The target was a maximum zone-centre phonon frequency without LO shift of 232.75 cm⁻¹, within 20.00 cm⁻¹, among 10 crystals of four elements. Each candidate was calculated separately with PET-OMat-S+D3(BJ) in UPET.

The following table gives the mean nearest-neighbour distance of the candidates, as found in earlier calculations.

| candidate | mean nearest-neighbour distance (Å) |
|---|---|
| Zn3Pb3Te5S (P3m1) | 2.74 |
| MgZnCd3Te5 (R3m) | 2.75 |
| AlGaSbP (R3m) | 2.44 |
| Hf2Sn2Se5S3 (Cm) | 2.62 |
| Sc2Al3InN6 (P31m) | 1.94 |
| WMoTe2S2 (Cm) | 2.50 |
| CsRbPb2Br6 (P4/mmm) | 3.19 |
| Al2Ga3InN6 (Cm) | 1.93 |
| CaZn2SeS2 (P3m1) | 2.40 |
| Y2Ni2SiTe (R3m) | 2.59 |

The choice of candidates followed earlier results for crystals of four elements, in which a larger mean nearest-neighbour distance mostly came with a lower maximum zone-centre phonon frequency without LO shift. AlGaSbP was calculated first and gave 386.44 cm⁻¹. A result that high called for a larger mean nearest-neighbour distance. The next candidate, Zn3Pb3Te5S, with a mean nearest-neighbour distance of 2.74 Å, gave 227.86 cm⁻¹. This was the crystal that had been looked for, and the search ended.